# Search among crystals of space group Amm2 for a given minimum direct gap

Among 12 crystals of space group Amm2, which one reaches a minimum direct gap of 4.15 eV within 0.10 eV? r2SCAN calculations in VASP test one candidate at a time. Each candidate's volume per atom, as found in earlier calculations, appears in the table below.

```
candidate   volume per atom (Å³)
In5PS4Cl2                   28.3
MgCd3S4                     24.7
GaIn3AsP3                   25.0
ZrSiSn2O6                   13.4
Hf4ZnCdO10                  13.8
PbZrO3                      14.6
ZnHg3S4                     24.4
Na2PdBr3Cl                  26.9
Si7Sn                       21.7
Sr2HfTiO6                   13.1
ZrHfGe2O6                   14.0
Sc3Al2BN6                   11.2
```

Earlier results for crystals of space group Amm2 show that those with a larger volume per atom mostly have a smaller minimum direct gap. This guides the choice among the candidates. The search starts with In5PS4Cl2, which gives 1.16 eV. The value is too low. With a smaller volume per atom of 13.8 Å³, Hf4ZnCdO10 is next and gives 4.18 eV. This crystal meets the target of 4.15 eV within the tolerance and is the one that was looked for.